At which biaxial strain in the (001) plane does the in-plane stress of YSe (rock salt) reach 3.367 GPa, to within 0.400 GPa? Calculations with MACE-MPA-0 in MACE are used to find out. A run may be requested at -2.4, -1.2, +1.2 and +2.4 %, but not at any other setting.

The search starts at +2.4 %. The result there is 4.056 GPa.

So far the result is too high. Given that more stretching needs more tensile stress, the setting on the side indicated is −1.2 %, and it yields −2.630 GPa.

Between −1.2 % and +2.4 % the value passes through the target. A run at +1.2 %, within that range, gives 2.220 GPa.

The target of 3.367 GPa lies between the results for +1.2 % and +2.4 %, which are neighbouring settings, yet neither result falls within the tolerance. The closer of the two is +2.4 %, with 4.056 GPa. A straight line between the two results reaches the target at about +1.9 %.